The task is to find the strain along [0001] under uniaxial stress at which the band gap of WMoSe4 (P-6m2) reaches 0.75 eV, within 0.01 eV. We answer it with PBE+D3(BJ) calculations in VASP. Here the available settings are -2.25, -1.5, -0.75 and 0 %, and results exist for no others.

A first calculation at 0 % yields 0.78 eV.

We started at one end of the available settings, and the value there is too high. Only the settings on the opposite side can help, so the next run uses −0.75 % and yields 0.74 eV.

The search is finished after two runs, since 0.74 eV at −0.75 % meets the target of 0.75 eV.

Interpolating between the runs, we estimate that a value of exactly 0.75 eV would lie at about −0.562 %.